Which of 11 crystals that contain lead has a maximum zone-centre phonon frequency without LO shift of 254.2 cm⁻¹, within 8.0 cm⁻¹? To answer this, we calculate the maximum zone-centre phonon frequency without LO shift of one candidate after another with PET-OMat-S in UPET. For all candidates, the mean atomic mass is known in advance. The values are as follows.

```json
[
  {"candidate": "ZnPbS2 (R-3m)", "mean atomic mass (u)": 84},
  {"candidate": "Ba2PbP2 (Cmc2_1)", "mean atomic mass (u)": 109},
  {"candidate": "ScTaPd2Pb2 (R3m)", "mean atomic mass (u)": 142},
  {"candidate": "Pb5TeS4 (I4/m)", "mean atomic mass (u)": 129},
  {"candidate": "Ge2Sn3Pb (P3m1)", "mean atomic mass (u)": 118},
  {"candidate": "HfPb (CsCl type)", "mean atomic mass (u)": 193},
  {"candidate": "ZnPbS2 (P6_3mc)", "mean atomic mass (u)": 84},
  {"candidate": "MgPbBi2 (P4/mmm)", "mean atomic mass (u)": 162},
  {"candidate": "CdPbSe2 (P4/mmm)", "mean atomic mass (u)": 119},
  {"candidate": "Y2MnIrPb2 (P-4m2)", "mean atomic mass (u)": 140},
  {"candidate": "Al2SnPbO6 (Fm-3m)", "mean atomic mass (u)": 48}
]
```

Since earlier results for crystals that contain lead show that a higher mean atomic mass mostly accompanies a lower maximum zone-centre phonon frequency without LO shift, we let the mean atomic mass guide the choice.

The first calculation, for CdPbSe2, yields a maximum zone-centre phonon frequency without LO shift of 109.9 cm⁻¹. As the result is too low, we proceed to ZnPbS2 (R-3m), whose mean atomic mass of 84 u is lower. The calculation gives 255.0 cm⁻¹. This meets the requirement, and the search is complete after two runs.